This entry records a search over pressure for CdSe (wurtzite). The target is a band gap of 1.594 eV, within 0.009 eV, and each run is a GLLB-SC calculation in GPAW 26.7.0. I used structures relaxed with PBEsol as input for these calculations. The available runs cover 0, 1, 2 and 3 GPa and nothing in between.

My first calculation is at 0 GPa. It gives 1.520 eV.

My first run used a setting at one end of the available range, and the value came out too low. That left only the settings on one side. I ran 2 GPa next, and it gave 1.614 eV.

The runs at 0 GPa and 2 GPa bracket the target. Next is 1 GPa, between the two: 1.570 eV.

Neither 1 GPa nor 2 GPa gives a result within the tolerance, although these neighbouring settings bracket the target of 1.594 eV. 2 GPa is the closer of the two, with 1.614 eV. If the value changes linearly between them, the target lies at about 1.5 GPa.